Among 13 crystals that contain sulfur, we look for one with a density of 3.671 g/cm³, to within 0.200 g/cm³. Each candidate is calculated in turn with PET-OMat-S, using UPET 0.3.1. The mean atomic mass is already known for each candidate, as listed below.

| candidate | mean atomic mass (u) |
|---|---|
| MgCd2S3 (P3m1) | 57.55 |
| Na3SI (Pm-3m) | 45.59 |
| AlGaIn2Se4S2 (P1) | 70.63 |
| MgCdHg3S5 (Imm2) | 89.88 |
| Ba2CeWS6 (P4/mmm) | 79.10 |
| Au6TeSCl2 (C2) | 141.24 |
| CdAg2PbTeS3 (Cm) | 94.89 |
| Au2GeS3 (Imm2) | 93.79 |
| Rb2Li2SeS (P2_1/m) | 49.31 |
| Na2Bi2SeS3 (Imm2) | 79.89 |
| K3SF (Pm-3m) | 33.67 |
| MgS (wurtzite) | 28.18 |
| NaLuS2 (R-3m) | 65.52 |

Among crystals that contain sulfur, a higher mean atomic mass has mostly gone with a higher density in earlier results. We use this to decide which candidate to try.

We start with Na2Bi2SeS3, which gives 5.334 g/cm³. The result exceeds the target. Next comes Rb2Li2SeS, with a lower mean atomic mass of 49.31 u, and it gives 3.186 g/cm³. A straight line through the last two results puts the target at a mean atomic mass of about 56.21 u. Of the remaining candidates, MgCd2S3 comes nearest (57.55 u), and it gives 3.805 g/cm³. With this crystal the target of 3.671 g/cm³ is met, and the search ends after three runs.